The goal is the share of Zn replaced by Cd at which Mg4Zn3O7 (C2/m) has a lattice parameter b of 4.3769 Å, to within 0.0100 Å. Each run uses PBE in the unnamed code. The choice of setting is limited to 0, 33.3, 66.7 and 100 %.

The first setting tried is 0 %. It yields 4.2805 Å. The value from the first run is too low. That run used an extreme setting, so every remaining setting lies on one side. We try 33.3 % next and get 4.3777 Å. This meets the target, 4.3769 Å, within the tolerance. The search took two runs.